**Finding the pressure that gives MgZnO2 (P3m1) a target minimum direct gap**

For MgZnO2 (P3m1), the pressure is varied until the minimum direct gap reaches 1.826 eV within 0.010 eV. All runs use PBE in SIESTA. The set of permitted settings is limited to 0, 2.5, 5 and 10 GPa.

The initial run is made at 5 GPa and gives 1.932 eV.

Too high, but a single run cannot show which way to move. The second run, at 2.5 GPa, yields 1.878 eV.

The linear estimate from the last two runs is about 0.1 GPa. The run at 0 GPa, the closest available setting, gives 1.828 eV.

The run at 0 GPa, with 1.828 eV, meets the target of 1.826 eV. In total the search needed three runs.

The table below lists all runs described above, in the order in which they were made.

| pressure (GPa) | minimum direct gap (eV) |
|---|---|
| 5 | 1.932 |
| 2.5 | 1.878 |
| 0 | 1.828 |